### Finding the strain along [001] under uniaxial stress that gives GaIn3Se4 (I-42m) a target volume per atom

This section determines the strain along [001] under uniaxial stress for which GaIn3Se4 (I-42m) attains a volume per atom of 27.435 Å³, to within 0.020 Å³, using r2SCAN calculations in VASP. Runs can be carried out only at -1.5, -0.75, 0, +0.75 and +1.5 %, so the answer has to be found among these settings.

The search begins at 0 %, where the result is 27.243 Å³. So far the value is too low. Since stretching a crystal usually gives it more volume, the next setting should lie on the side that corrects this, and +0.75 % was chosen. It gave 27.335 Å³. The last two runs define a straight line that crosses the target at about +1.57 %. Of the available settings, +1.5 % is closest, and it yields 27.424 Å³. The value now agrees with the target of 27.435 Å³ within the tolerance, and the search is complete after three runs.